# Searching crystals that contain oxygen for a wanted transverse speed of sound

Using optPBE-vdW in VASP 6.6.1, the transverse speed of sound was calculated for one candidate at a time, to find which of 13 crystals that contain oxygen reaches 4.04 km/s, within 0.10 km/s. Below are the candidates with their mean atomic mass, a property known in advance.

```
candidate          structure  mean atomic mass (u)
BaSiO3      cubic perovskite                 42.68
CaO                rock salt                 28.04
BaO                rock salt                 76.66
InCuO2                  R-3m                 52.59
ScIn2Cu3O6              C2/m                 46.77
Mg2GeSnO6                 R3                 33.59
SrAgO2                P4/mmm                 56.87
Sc2InCu3O6              C2/m                 40.95
KLiTa2O6               Fm-3m                 50.39
CuScO2                  R-3m                 35.12
PbO                rock salt                111.60
MgO                rock salt                 20.15
CO                 rock salt                 14.00
```

Earlier data on crystals that contain oxygen point the way here. Those with a higher mean atomic mass mostly show a lower transverse speed of sound.

The first candidate is CO, whose transverse speed of sound comes out at 6.30 km/s. The result lies above the target. We therefore moved to a higher mean atomic mass and tried SrAgO2 (56.87 u), which gives 2.78 km/s. A linear estimate from the last two results points to a mean atomic mass near 41.52 u. The closest remaining candidate is Sc2InCu3O6, at 40.95 u, which yields 2.82 km/s. Since the value is too low, the next candidate should have a lower mean atomic mass. That is MgO, at 20.15 u, and it yields 5.96 km/s. The last two results, joined by a straight line, suggest a mean atomic mass of about 32.87 u. The nearest candidate still available is Mg2GeSnO6 at 33.59 u. It gives 4.05 km/s. That matches the target of 4.04 km/s, and the search ends with this crystal.